The question here is which share of Ge replaced by Sn gives SiGe3O8 (C2/m) a density of 6.0 g/cm³, within 0.1 g/cm³. We calculate the density with PBEsol, using the unnamed code. Our runs are limited to the settings 0, 33.3, 66.7 and 100 %.

The search starts at 0 %, where the result is 5.7 g/cm³. I start at one end of the range, and the result falls short. This leaves settings on one side only. With 33.3 %, the value becomes 6.0 g/cm³. This meets the target of 6.0 g/cm³ within the tolerance, and the search finishes after two runs.